Target strain normal to the plane of LaPd2 (P6/mmm): search over biaxial strain in the (0001) plane

At which biaxial strain in the (0001) plane does the strain normal to the plane of LaPd2 (P6/mmm) reach 2.119 %, within 0.300 %? Calculations with PBEsol in VASP 6.6.1 answer this. Calculations can be run at -2, -1, +1 and +2 % only.

Starting at +1 % gives −1.589 %. The value so far is too low. Since a crystal that is stretched in a plane usually gets thinner across it, the next run uses −2 %, which gives 2.973 %. A linear estimate through the last two results gives about −1.4 %. Nearest available is −1 %: 1.611 %. No setting meets the tolerance. The target of 2.119 % lies between the results for the neighbouring settings −2 % and −1 %, but neither is close enough. The closer is −1 %, with 1.611 %. A straight line between the two reaches the target at about −1.4 %.